To find a crystal with a mean nearest-neighbour distance of 2.68 Å, within 0.03 Å, among 12 crystals that contain magnesium, we calculate the mean nearest-neighbour distance of the candidates one by one, with PBEsol in VASP. We already know the mean atomic mass of all candidates, as follows.

| candidate | mean atomic mass (u) |
|---|---|
| MgGaInO4 (Imma) | 39 |
| Li2MgGeO4 (C2/m) | 22 |
| CaMgO4 (P2_1/c) | 21 |
| Na2Mg2SiSe (Pmm2) | 34 |
| Mg3PbS4 (Pm-3m) | 51 |
| Mg4Se3S (Pm-3m) | 46 |
| MgCdNF (P3m1) | 42 |
| MgCuPdSn (F-43m) | 78 |
| CsRbMg2I3Br3 (P-6m2) | 89 |
| RbMg4As2P (P4/mmm) | 45 |
| Mg4CdS5 (I-4m2) | 37 |
| Mg2SiSnSb4 (I-4) | 85 |

Earlier results for crystals that contain magnesium show that those with a higher mean atomic mass mostly have a larger mean nearest-neighbour distance, and this guides the choice. Our first choice is MgCdNF. The result is 2.05 Å. We are below the target, so we move to a higher mean atomic mass and take MgCuPdSn (78 u). The result is 2.76 Å. Too high. The next candidate, Mg3PbS4, has a lower mean atomic mass of 51 u and gives 2.72 Å. That is too high, so we turn to a crystal with a lower mean atomic mass: Mg4Se3S, whose mean atomic mass is 46 u. It gives 2.69 Å. That matches the target of 2.68 Å, so this crystal is the one sought.